Our goal here: a lattice parameter c of 25.63 Å for Lu2Bi2AsCl (P3m1), within 0.03 Å, by choosing the right pressure. All runs are done with r2SCAN+D3(BJ) in the unnamed plane-wave code. The settings we are able to run are 0, 1, 2, 3 and 4 GPa, and no others.

The first run, at 2 GPa, gives 25.80 Å. We know that pressure usually shortens the lattice parameters. With the current value too high, that points towards 3 GPa, and the run there gives 25.69 Å. Fitting a straight line to the last two points gives about 3.5 GPa. The closest setting we can use is 4 GPa, with a result of 25.62 Å. That is close enough to 25.63 Å, and the search ends after three runs.